Among 9 crystals of space group P6_3mc, one with a shear modulus of 8.6 GPa is sought. The tolerance is 2.0 GPa. Calculations run one by one with SevenNet and SevenNet-l3i5.

The mean nearest-neighbour distance of every candidate is known from earlier calculations. It is listed below.

```
candidate  mean nearest-neighbour distance (Å)
ZrSiC2                                  1.9935
Ga2InAs3                                2.5354
MoSiC2                                  1.9175
ZnO                                     2.0036
Ga2InN3                                 1.9927
ZrHfVRe3                                2.7315
Ga2InP3                                 2.4233
LaAuPb                                  3.0148
CaCdGeP2                                2.6148
```

This search draws on earlier results for crystals of space group P6_3mc. In those, the shear modulus was mostly lower when the mean nearest-neighbour distance was larger. The next candidate is chosen accordingly.

For ZrSiC2, the first candidate, the shear modulus is 44.7 GPa.

The target is lower. Hence CaCdGeP2 is tried, whose mean nearest-neighbour distance is larger at 2.6148 Å. Its value is 13.9 GPa.

The linear estimate from the last two results is a mean nearest-neighbour distance of roughly 2.7217 Å. ZrHfVRe3, with 2.7315 Å, is the closest of those left, and its result is 10.0 GPa.

This result meets the target of 8.6 GPa. The search ends with this crystal.